This part of the data set asks at which strain along [100] under uniaxial stress the band gap of LaYAl2O6 (I-42m) reaches 3.639 eV, within 0.008 eV. The answer comes from calculations with WC in SIESTA 5.4.2. The calculations use structures that had first been relaxed with PBE. The settings covered by the runs are -1.6, -0.8, 0, +0.8 and +1.6 %. No other settings can be checked with this data.

A first run is made at 0 %. It gives 3.600 eV. The result lies below the target. To learn which way to go, a second run is made at +1.6 %, giving 3.639 eV. This is within the tolerance, and the search ends after two runs.